At which strain along [0001] under uniaxial stress does the maximum zone-centre phonon frequency without LO shift of TiReSi (P-62m) come to 481.1 cm⁻¹, to within 0.4 cm⁻¹? This is answered here by r2SCAN calculations using the unnamed plane-wave code. Only the settings 0, +1, +2 and +3 % can be used for runs.

The first run, at 0 %, gives 483.3 cm⁻¹. The first run was made at an extreme of the available settings, and the value obtained was too high. Only the settings on one side therefore remain, and +1 % is taken next. It gives 481.0 cm⁻¹. The result agrees with the target, 481.1 cm⁻¹, to within the tolerance. The search is therefore stopped.